We want to find the strain along [010] under uniaxial stress at which In3Ag12Au (Pmmm) has a volume per atom of 18.172 Å³, give or take 0.007 Å³. To get there, we run r2SCAN in VASP 6.6.1. We can only run it at -0.8, 0, +0.8 and +1.6 %, so those are the settings to pick from.

Starting at -0.8 %, we get 18.083 Å³. We know that stretching a crystal usually gives it more volume. With the current value too low, the sensible next step is +0.8 %, and that gives 18.170 Å³. This result meets the target within the tolerance, and with two runs made, we're finished.